We determine the thickness of a film with (11-20) faces at which the mean nearest-neighbour distance of AlAg (WC type) reaches 2.7059 Å within 0.0030 Å, using PET-MAD-S 1.6 calculations in UPET 0.3.1. We considered exclusively the values 4.5, 5.9, 7.4 and 8.9 Å.

The first run, at 5.9 Å, gives 2.6817 Å. The value falls short of the target. Since a single run gives no direction, we try 4.5 Å next, obtaining 2.6611 Å. The wrong direction was taken last time. A run at 8.9 Å returns 2.7189 Å. The target lies between the results at 5.9 Å and 8.9 Å, so 7.4 Å is next. It gives 2.7076 Å. This lies within the tolerance of the target, so the search ends after four runs.